## Finding the pressure that gives Zn2InCuSe4 (I-42m) the volume per atom we want

The question here is at which pressure the volume per atom of Zn2InCuSe4 (I-42m) reaches 22.86 Å³, within 0.03 Å³. We'll answer it with PET-MAD-S 1.6+D3(BJ) calculations in UPET. Keep in mind that the choices are 0, 0.5, 1, 1.5 and 2 GPa. We can't do a run at any other setting.

We start at 0 GPa and get 23.23 Å³.

We know that pressure lowers the volume per atom. With the current value too high, the sensible next step is 1 GPa, and that gives 22.87 Å³. This result meets the target within the tolerance, and with two runs made, we're finished.